**Search over strain along [001] under uniaxial stress for a wanted mean nearest-neighbour distance of Be4CdTe5 (I-4m2)**

It was to be found at which strain along [001] under uniaxial stress the mean nearest-neighbour distance of Be4CdTe5 (I-4m2) comes to 2.4996 Å, within 0.0005 Å. For this, calculations were run with PET-OMat-S in UPET 0.3.1. Runs can only be carried out at the following settings: -1.6, -0.8, 0, +0.8 and +1.6 %.

A first run was made at 0 % and gave 2.5047 Å. So far the value is too high. The next setting, -0.8 %, was picked on the side indicated by the fact that stretching a crystal usually moves its atoms apart, and it gave 2.5020 Å. By a linear estimate through the last two runs, about -1.51 % would be needed. At -1.6 %, the nearest setting available, 2.4998 Å was obtained. With this result the target of 2.4996 Å is reached within the tolerance, and the search was ended after three runs.

All runs described above are listed below in the order in which they were made.

```
strain (%)  mean nearest-neighbour distance (Å)
0                                        2.5047
-0.8                                     2.5020
-1.6                                     2.4998
```